Among 12 crystals of space group P-6m2, the aim was a maximum zone-centre phonon frequency without LO shift of 399.65 cm⁻¹ to within 20.00 cm⁻¹. Each candidate was calculated in turn with MACE-MPA-0+D3(BJ) in MACE.

Values of bulk modulus for all candidates were already available from earlier calculations:

```
candidate  bulk modulus (GPa)
K2Hg2SbP                28.78
Lu2GaInO6              163.33
Al2SeS                  37.31
AlGaB2N4               133.02
Y4As2Se3                51.11
Y2GaInS6                75.81
Sc5GaN6                164.27
Al2TeSe                 27.80
Y4As2O3                102.60
ScAlBi2O6              138.60
GaInTeSe                28.05
Y4As2S3                 70.32
```

For crystals of space group P-6m2, a higher bulk modulus had mostly come with a higher maximum zone-centre phonon frequency without LO shift in earlier results, so the search followed that trend.

1. We started with AlGaB2N4, which gave 1175.50 cm⁻¹.
2. This was too high, so the next candidate had a lower bulk modulus: Al2TeSe, at 27.80 GPa. It gave 400.12 cm⁻¹.

That matched the target of 399.65 cm⁻¹, so the search stopped after two runs.